Finding the biaxial strain in the (110) plane that gives SrTiO3 (cubic perovskite) a chosen mean nearest-neighbour distance

The question here is at which biaxial strain in the (110) plane the mean nearest-neighbour distance of SrTiO3 (cubic perovskite) reaches 2.127 Å, within 0.001 Å. I answered it with rigid-ion Morse calculations in LAMMPS. Runs are possible only at the following settings: -1, 0, +1 and +2 %.

The first calculation is at 0 %. The result is 2.124 Å. So far the result is too low. Since stretching a crystal usually moves its atoms apart, the next setting should be +2 %. The run with +2 % gives 2.131 Å. A linear estimate from the last two runs puts the target near +0.9 %. The closest setting I can use is +1 %. The result there is 2.127 Å. This result is within the tolerance of the target. The search ends here.